For AlIn4As2P3 (Cm), we look for the share of As replaced by Sb at which the volume per atom comes to 26.29 Å³, within 0.10 Å³. Each run is a calculation with LDA in VASP. Calculations are available only at the following settings: 0, 25, 50, 75 and 100 %.

We start at 50 % and obtain 26.01 Å³. This is too low, and a single run does not show which way to go. So a second run is made at 100 %. It gives 27.21 Å³. The results at 50 % and 100 % enclose the target. We therefore run at 75 %, in between, and get 26.60 Å³. Neither 50 % nor 75 % reaches 26.29 Å³ within the tolerance, although the target lies between their results and no setting lies between them. We therefore report 50 %, with 26.01 Å³, as the closest. Linear interpolation suggests the target would be met at about 62 %.